The strain along [010] under uniaxial stress at which W4TeSe4S3 (Cm) reaches a target minimum direct gap

For W4TeSe4S3 (Cm), the strain along [010] under uniaxial stress is to be found at which the minimum direct gap comes to 1.218 eV ± 0.007 eV. Each setting is calculated with r2SCAN+D3(BJ) in VASP 6.6.1. We can perform runs at -1.6, -0.8, 0, +0.8 and +1.6 %, but at no other settings.

Run 1 is made at -0.8 %. It gives 1.347 eV. A second run at 0 % is needed, as the value is too high and one point alone cannot show which way to go. It yields 1.298 eV. Assuming a straight-line dependence through the last two runs, the target would be met at about +1.31 %. At +1.6 %, the nearest available setting, the result is 1.215 eV. The deviation from the target is now within the tolerance. The search therefore ends after three runs.

Each run mentioned above appears once in the table below, in the order of execution.

```
strain (%)	minimum direct gap (eV)
-0.8	1.347
0	1.298
1.6	1.215
```